# Finding the biaxial strain in the (001) plane at which MgPt (P2_13) reaches a target volume per atom

To answer at which biaxial strain in the (001) plane the volume per atom of MgPt (P2_13) reaches 16.33 Å³ within 0.01 Å³, runs with PBE in VASP 6.6.1 are carried out. Only the settings -1.5, -1, -0.5 and 0 % were available for the runs.

Starting at 0 %, the calculation gives 16.47 Å³. It is known that stretching a crystal usually gives it more volume. With the present value too high, the next run therefore uses -1 %, which yields 16.33 Å³. The tolerance is satisfied at this point, which concludes the search.